Matching a wanted volume per atom within crystals that contain caesium

This search goes through 12 crystals that contain caesium looking for a volume per atom of 29.266 Å³, within 0.900 Å³. We run r2SCAN in VASP on one candidate at a time.

Here is the mean atomic mass of each candidate, which we already know:

```json
[
  {"candidate": "Cs2K3CuTeO2", "structure": "P-4m2", "mean atomic mass (u)": 67.36},
  {"candidate": "CsRbKCrF6", "structure": "F-43m", "mean atomic mass (u)": 42.35},
  {"candidate": "Cs3Mg3BrCl8", "structure": "Cm", "mean atomic mass (u)": 55.68},
  {"candidate": "CsScI4", "structure": "Cmmm", "mean atomic mass (u)": 114.24},
  {"candidate": "CsK2P", "structure": "Heusler", "mean atomic mass (u)": 60.52},
  {"candidate": "Cs2SnI4Cl2", "structure": "I4/mmm", "mean atomic mass (u)": 107.00},
  {"candidate": "CsAsCl4", "structure": "Cmmm", "mean atomic mass (u)": 58.27},
  {"candidate": "Cs2KSbI6", "structure": "Fm-3m", "mean atomic mass (u)": 118.81},
  {"candidate": "Cs2CdPbBr5Cl", "structure": "Pmmm", "mean atomic mass (u)": 102.04},
  {"candidate": "Cs2BrCl", "structure": "P4/mmm", "mean atomic mass (u)": 95.29},
  {"candidate": "Cs2ScTlCl6", "structure": "P4/mmm", "mean atomic mass (u)": 72.79},
  {"candidate": "CsRb3Ga4S8", "structure": "C2", "mean atomic mass (u)": 57.79}
]
```

Previous calculations on crystals that contain caesium show a pattern: where the mean atomic mass is higher, the volume per atom is mostly larger as well. This steers our choice. First up is Cs2ScTlCl6, with a volume per atom of 33.650 Å³. That is too high, so we moved to a crystal with a lower mean atomic mass: CsK2P, at 60.52 u. It gives 33.569 Å³. The result is above the target, so the next pick has a lower mean atomic mass. That is CsRbKCrF6, with 42.35 u, and it gives 17.646 Å³. A straight line through the last two results puts the target at a mean atomic mass of about 55.61 u. Of the candidates left, Cs3Mg3BrCl8 comes closest, with 55.68 u, and it gives 27.973 Å³. Drawing a straight line through the two latest results, the target should sit at a mean atomic mass of roughly 57.35 u. Among those left, CsRb3Ga4S8 is nearest at 57.79 u. Its result is 29.567 Å³. This crystal meets the target of 29.266 Å³, which completes the search.